The aim is to find the biaxial strain in the (001) plane at which Al2CuAg (P2/m) has a maximum zone-centre phonon frequency without LO shift of 335.3 cm⁻¹, to within 1.0 cm⁻¹. Calculations use PBE in the unnamed plane-wave code. Only the settings -2.4, -1.2, 0, +1.2 and +2.4 % can be computed, and the search is restricted to them.

The first run, at 0 %, gives 319.9 cm⁻¹. Too low, but a single run does not tell us the direction. At +2.4 % the result is 335.2 cm⁻¹. This is within the tolerance, so the search stops here.